Selecting from crystals that contain nickel by mean nearest-neighbour distance

Which of 10 crystals that contain nickel has a mean nearest-neighbour distance of 2.6397 Å within 0.0200 Å? Mean nearest-neighbour distance is calculated one candidate at a time with revPBE in SIESTA.

Candidates and their known mean atomic mass:

```
candidate           mean atomic mass (u)
In2Ni3Cu2Ag (Pmm2)                  80.1
FeNiO3 (R32)                        32.5
NiIrRuSi6 (Imm2)                    57.8
Co2NiRuSi8 (C2/m)                   41.9
NiAs2 (Pnnm)                        69.5
V6FeNi (Pm-3)                       52.5
NiPdSi (P6_3/mmc)                   64.4
MgNi3C (Pm-3m)                      42.5
Ni4N (Pm-3m)                        49.8
Ni4HCl (P2/m)                       45.2
```

Among crystals that contain nickel, those with a higher mean atomic mass have mostly had a larger mean nearest-neighbour distance in earlier results, which guides the search. First candidate: Ni4N, 2.0354 Å. Below the target, so a higher mean atomic mass is tried next. In2Ni3Cu2Ag, at 80.1 u, gives 2.6297 Å. Match found after two runs: this crystal meets 2.6397 Å within tolerance.